Calculations with r2SCAN in GPAW, performed for one candidate at a time, were used to find which of 12 crystals of space group Pm has an effective hole mass of 0.360 mₑ, within 0.080 mₑ. The minimum direct gap of each candidate, known from earlier calculations, is listed in the following table.

```
candidate      minimum direct gap (eV)
Hf2SiPbO8                        2.021
Zn7HgTe7Se                       1.010
Sn6Pb2Te2Se5S                    1.098
ZnCd4HgTe6                       0.880
Zr2HfSiO8                        3.377
YScAlN3                          1.001
YSc4In3N8                        1.412
Ga2In2AsP3                       1.016
Mg2BeCd2HgS6                     2.102
ZnCdSeS                          1.405
Al3InO6                          2.682
Al4AsP3                          2.150
```

The choice of the next candidate was based on earlier results for crystals of space group Pm, in which a larger minimum direct gap mostly accompanies a larger effective hole mass.

For Ga2In2AsP3, the first candidate, the calculated effective hole mass is 0.200 mₑ. Being too low, the value calls for a larger minimum direct gap. For ZnCdSeS, with 1.405 eV, the result is 0.321 mₑ. With this result within the tolerance, the crystal meets the target of 0.360 mₑ, and no further candidates were examined.